## Volume per atom of BeGeAsP (Pm) as a function of share of Ge replaced by Si

The target is a volume per atom of 18.83 Å³ ± 0.04 Å³ for BeGeAsP (Pm). The required share of Ge replaced by Si is found from PBE runs in GPAW. The accessible settings are restricted to 0, 25, 50 and 75 %.

We begin at 50 % and obtain 18.60 Å³. Too low, but the trend is not yet known. A second run at 75 % yields 18.36 Å³.

The last two results, joined by a straight line, meet the target near 26 %. At 25 %, the closest available setting, the value is 18.85 Å³. This satisfies the tolerance, and the search is complete after three runs.